A crystal with a set electron affinity among films with (110) faces

Candidates: 13 films with (110) faces. Wanted: an electron affinity of 1.1 eV, tolerance 0.2 eV. The electron affinity is computed candidate by candidate with PBEsol in GPAW.

The following table gives the band gap of each candidate. All values come from earlier calculations.

```
candidate        crystal structure                     film  band gap (eV)
SnO2(110)                 I4_1/amd                    4.3 Å           1.32
CaTe(110)                rock salt                    4.5 Å           2.25
AlAgS2(110)                  I-42d                    8.0 Å           2.04
NaLiCl2(110)                P4/mmm                   13.4 Å           5.34
LiH(110)                 rock salt                   14.1 Å           2.78
ZrSnS4(110)                   Imma                    5.1 Å           1.14
CsCl(110)                CsCl type                   11.5 Å           4.48
ScAlN2(110)                 P4/mmm                   12.9 Å           1.15
NaHS(110)                   P2_1/m                    8.7 Å           3.14
C(110)                     diamond          8.8 Å, H-capped           2.12
CuBS2(110)                   I-42d                    3.5 Å           2.10
ZnSe(110)                        –  12 Å, Se at the surface           1.71
NaLiAl2Se4(110)             C222_1                   13.2 Å           2.40
```

Guide for this search: among films with (110) faces, those with a larger band gap mostly have a smaller electron affinity. This comes from earlier results.

The first candidate is NaLiAl2Se4(110). Its electron affinity comes out as 3.1 eV.

The result is above the target. CsCl(110) has a larger band gap (4.48 eV) and is tried next. It gives 1.0 eV.

This is the crystal the search was for. The search ends.